The task is to set the strain along [100] under uniaxial stress so that the band gap of Y2ZrCdO6 (P2_1/c) is 2.10 eV, give or take 0.01 eV. We use LDA calculations in SIESTA 5.4.2. The relaxation of the structures was done beforehand, with PBE. The runs are limited to -3, -1.5, 0, +1.5 and +3 %.

We start at +3 %. The result is 1.81 eV.
The search started at one end of the range, and the result was too low. That leaves only the settings on one side. I chose +1.5 % for the next run. The result was 1.88 eV.
The last two runs give a linear estimate of about -3.2 %. The nearest available setting is -3 %. It gives 2.10 eV.
That is close enough to the target of 2.10 eV. The search stops here.